Choosing biaxial strain in the (010) plane to set the strain normal to the plane of Zn3CdTe2S2 (Cmm2)

The aim is to find the biaxial strain in the (010) plane at which Zn3CdTe2S2 (Cmm2) has a strain normal to the plane of 0.844 %, to within 0.200 %. I use PBE+D3 in SIESTA 5.4.2. Available settings: -2, -1, +1 and +2 %. Calculations at other settings are not possible.

I start at +1 % and obtain -0.821 %. Result so far: too low. It is known that a crystal that is stretched in a plane usually gets thinner across it, which points to -2 %. That run gives 1.836 %. Fitting a straight line to the last two runs, I expect the target near -0.9 %. The run at -1 %, the nearest option, gives 0.900 %. It matches the target of 0.844 % within the tolerance. Search complete.